**Finding the pressure that gives AlIn3As3P (Pm) the wanted mean nearest-neighbour distance**

We look for the pressure at which AlIn3As3P (Pm) has a mean nearest-neighbour distance of 2.487 Å, within 0.004 Å, and run PBE calculations in CP2K 2026.2 to find it. The workflow accepts only 0, 1.5, 3, 4.5 and 6 GPa as settings, so the answer has to come from this list.

We begin with 0 GPa, which gives 2.543 Å. The current value is too high. Physics tells us that pressure usually brings the atoms closer together. On that basis we pick 3 GPa next and get 2.503 Å.

From the last two runs, a linear estimate gives about 4.2 GPa. The nearest setting we can use is 4.5 GPa, and it gives 2.486 Å. This meets the target of 2.487 Å within the tolerance, which ends the search after three runs.